This section records a search among 12 crystals of space group P3m1 for one with a minimum direct gap of 2.0 eV, within 0.1 eV. Each candidate was calculated in turn with PBEsol in GPAW. For each candidate, the volume per atom is already known from earlier calculations. I collect these values in the following table.

| candidate | volume per atom (Å³) |
|---|---|
| Al6As3P2N | 19.9 |
| MgCd3SeS3 | 24.9 |
| MgSnO2 | 15.2 |
| Ag2PbAsI | 26.7 |
| Al2InAsP2 | 22.9 |
| CsTiTlF6 | 17.8 |
| MgPb3Te2Se2 | 37.5 |
| Al2InAs3 | 24.6 |
| Si5GeC6 | 10.7 |
| GaAl3N4 | 10.9 |
| AuBiO2 | 17.4 |
| ScAlGaN3 | 9.7 |

For crystals of space group P3m1, earlier results indicate that a larger volume per atom mostly goes with a smaller value of minimum direct gap, and I chose the candidates with this in mind.

A first run for MgSnO2 gives 1.2 eV. The result lies below the target, so the next candidate was ScAlGaN3, with a smaller volume per atom of 9.7 Å³. Its result is 2.0 eV. This crystal meets the target of 2.0 eV, and I ended the search here.